**CsSnI3 (cubic perovskite): matching a target shortest interatomic distance by varying the pressure**

We searched for the pressure that gave CsSnI3 (cubic perovskite) a shortest interatomic distance of 3.36 Å, within 0.03 Å. The calculations used PBE in the unnamed plane-wave code. The available settings were -2, -1, 0, 0.3, 0.7, 1.5, 3, 5, 7.5 and 10 GPa. No others could be used.

The first run was at 0 GPa. It gave 3.14 Å. We had a value that was too low. The physics was clear: pressure usually brings the atoms closer together. So -2 GPa came next. Its result was 3.37 Å. This lay within the tolerance of the target, so we stopped. By interpolation, exactly 3.36 Å corresponded to about -1.913 GPa.